We searched 11 crystals that contain calcium for one with an effective electron mass of 0.69 mₑ (within 0.08 mₑ). Candidates were calculated one after another with r2SCAN in the unnamed plane-wave code.

From earlier calculations we had the following values of band gap for the candidates.

```
candidate                  band gap (eV)
Ca6BiSbN2 (Fm-3m)                    0.7
SrCa2Ga3Ge3H3 (R3)                   0.8
CaMgSn2O6 (R3)                       3.5
Rb5Ca2As3 (I4/mmm)                   0.5
Ca2CrWO8 (I-4m2)                     3.1
CaLa2SiO6 (R-3)                      4.7
Ca3GeS (Pnma)                        0.9
Ba2SrCaO8 (Immm)                     3.2
CaHfO3 (cubic perovskite)            4.3
Ca4BiPO (I4mm)                       1.4
Ba2SrCaTi4O12 (I4/mmm)               2.2
```

We used a trend from earlier results for crystals that contain calcium: those with a larger band gap mostly have a larger effective electron mass.

The first candidate was SrCa2Ga3Ge3H3, and its effective electron mass came out as 0.27 mₑ. Too low. The next candidate, Ca4BiPO, had a larger band gap of 1.4 eV and came out at 0.28 mₑ. The value was below the target. We moved to a larger band gap and took Ba2SrCaTi4O12 (2.2 eV), which gave 0.62 mₑ. This was the crystal we were looking for, so the search ended after three runs.